## Finding the biaxial strain in the (001) plane that sets the mean nearest-neighbour distance of Ni3Sn2Sb2 (Cm)

At which biaxial strain in the (001) plane does the mean nearest-neighbour distance of Ni3Sn2Sb2 (Cm) reach 2.5474 Å, within 0.0020 Å? Calculations with PBEsol in VASP 6.6.1 answer this. Only the values -1.5, 0, +1.5 and +3 % can be sampled in the calculations.

The search begins at 0 %, which gives 2.5688 Å.

The last value was too high. It is known that stretching a crystal usually moves its atoms apart. This points to -1.5 % as the next setting. The run gave 2.5464 Å.

This value is close enough to the target. The search is complete after two runs.